Target: a minimum direct gap of 2.823 eV for ZrSiS4 (I4_1/amd), to within 0.006 eV. Variable: pressure. Calculations: HSE06, VASP 6.6.1. Calculations are available only at 0, 1, 2 and 4 GPa.

Starting at 0 GPa, the value obtained is 2.710 eV.

Run 1 was placed at a boundary setting and returned a value below the target. All remaining candidates lie on one side of it. The next run, at 1 GPa, returned 2.739 eV.

A straight line through the last two runs reaches the target at about 3.9 GPa. The nearest available setting is 4 GPa, which gives 2.823 eV.

This meets the target within the tolerance. No further runs were made.